The search is among 16 films that contain antimony. The target is an ionisation energy of 5.4 eV, within 0.2 eV. Calculations are made singly, with HSE06@PBE in GPAW. For the structures, an earlier relaxation with r2SCAN was used.

For each candidate, band gap has already been calculated. The results are given in the table.

| candidate | crystal structure | film | band gap (eV) |
|---|---|---|---|
| CsSbF6(11-20) | R-3 | 3.8 Å | 8.09 |
| ZnSb(001) | Pbca | 4.0 Å | 1.28 |
| Na3SbS4(001) | I-43m | 7.1 Å | 3.31 |
| Li9Bi2Sb(001) | Immm | 7.0 Å | 1.03 |
| NaSbO2(001) | C2/c | 4.4 Å | 3.67 |
| Al2InSb3(100) | Imm2 | 8.9 Å | 1.38 |
| KSb2(010) | C2/m | 6.3 Å | 0.15 |
| BaCdSbF(100) | P4/nmm | 6.8 Å | 0.92 |
| Na3Sb(0001) | P6_3/mmc | 4.8 Å | 1.10 |
| Al6SbAs3P2(010) | Cm | 18.2 Å | 1.98 |
| Al4SbAs3(010) | Cm | 10.3 Å | 1.32 |
| Al2GaInSb2P2(010) | Cm | 8.3 Å | 1.48 |
| AlGa2Sb3(100) | I-4m2 | 8.8 Å | 1.21 |
| Al4GaSb5(010) | Imm2 | 10.9 Å | 1.12 |
| NaMgSb(100) | P4/nmm | 11.5 Å | 1.43 |
| AlGa2Sb2As(010) | Imm2 | 8.6 Å | 1.29 |

Earlier results for films that contain antimony show that those with a larger band gap mostly have a higher ionisation energy. This is used to guide the choice.

The first choice is KSb2(010), with a result of 2.5 eV. The result is too low. A larger band gap is therefore sought. NaSbO2(001) is chosen (3.67 eV), and it gives 5.7 eV. A straight line through the last two results puts the target at a band gap of about 3.34 eV. Of the crystals left, Na3SbS4(001) comes nearest, with 3.31 eV. It gives 7.2 eV. For Na3SbS4(001), the value moved the wrong way. The band gap is therefore not the only factor. The search goes on. Since the result is above the target, we pick a crystal with a smaller band gap, namely Al2GaInSb2P2(010) (1.48 eV). It gives 5.0 eV. The last two results are joined by a straight line. It meets the target near a band gap of 1.81 eV. So Al6SbAs3P2(010) is taken, at 1.98 eV, and gives 5.5 eV. The target of 5.4 eV is met by this crystal. The search stops here.